A screen of crystals that contain indium for a chosen maximum zone-centre phonon frequency without LO shift

The target is a maximum zone-centre phonon frequency without LO shift of 212.1 cm⁻¹, within 20.0 cm⁻¹, and the candidates are 12 crystals that contain indium. Calculations with SevenNet-0 in SevenNet are run for one candidate after another.

The table below lists the volume per atom of each candidate, taken from earlier calculations.

```json
[
  {"candidate": "Sc6AlInN8", "structure": "C2/m", "volume per atom (Å³)": 11.3},
  {"candidate": "InAuBi", "structure": "P4/nmm", "volume per atom (Å³)": 27.5},
  {"candidate": "Cs2InAgBr6", "structure": "Fm-3m", "volume per atom (Å³)": 35.4},
  {"candidate": "GaInB2N4", "structure": "Cm", "volume per atom (Å³)": 9.5},
  {"candidate": "AlInCd2O5", "structure": "P6_3/mmc", "volume per atom (Å³)": 14.1},
  {"candidate": "ScAlInBiO6", "structure": "R3", "volume per atom (Å³)": 13.6},
  {"candidate": "InAuSn", "structure": "P4/nmm", "volume per atom (Å³)": 25.6},
  {"candidate": "ScAlGaInS6", "structure": "R3", "volume per atom (Å³)": 20.0},
  {"candidate": "LaInPb", "structure": "I4_1md", "volume per atom (Å³)": 32.1},
  {"candidate": "GaInGeO4", "structure": "R3m", "volume per atom (Å³)": 13.7},
  {"candidate": "GaInAs2", "structure": "P-4m2", "volume per atom (Å³)": 26.7},
  {"candidate": "In2O3", "structure": "R-3c", "volume per atom (Å³)": 13.3}
]
```

In earlier results for crystals that contain indium, the maximum zone-centre phonon frequency without LO shift mostly falls as the volume per atom rises, so that a larger volume per atom goes with a lower maximum zone-centre phonon frequency without LO shift. The candidates are chosen accordingly.

The search begins with ScAlInBiO6, which gives 599.1 cm⁻¹.

Because the value is too high, the search turns to GaInAs2, which has a larger volume per atom (26.7 Å³). The calculation gives 215.8 cm⁻¹.

With this result inside the tolerance, the crystal is identified, and the workflow stops after two runs.